# Identifying, among crystals that contain phosphorus, a crystal of given mean nearest-neighbour distance

Which of 11 crystals that contain phosphorus has a mean nearest-neighbour distance of 2.514 Å, within 0.008 Å, is determined by calculating the mean nearest-neighbour distance of one candidate at a time with SCAN in GPAW.

The candidates and their known mean atomic mass are listed below.

| candidate | mean atomic mass (u) |
|---|---|
| BP (zinc blende) | 21 |
| GaAlP2 (P2/m) | 40 |
| MoP (WC type) | 63 |
| Li3P (P6_3/mmc) | 13 |
| AlGa2AsP2 (P3m1) | 51 |
| WP (WC type) | 107 |
| In2SbP (P-4m2) | 96 |
| Sc2BeP2S (P-6m2) | 32 |
| HfMoP2 (P-3m1) | 84 |
| GaAlP2 (P3m1) | 40 |
| ScCdPS (R3m) | 55 |

Earlier results for crystals that contain phosphorus show that those with a higher mean atomic mass mostly have a larger mean nearest-neighbour distance. This guides the choice of candidates.

Starting with MoP, the calculated mean nearest-neighbour distance is 2.449 Å.

Since the value falls short of the target, the search moves to a higher mean atomic mass and takes HfMoP2 (84 u). Its result is 2.509 Å.

This lies within the tolerance, which identifies this crystal as the one sought.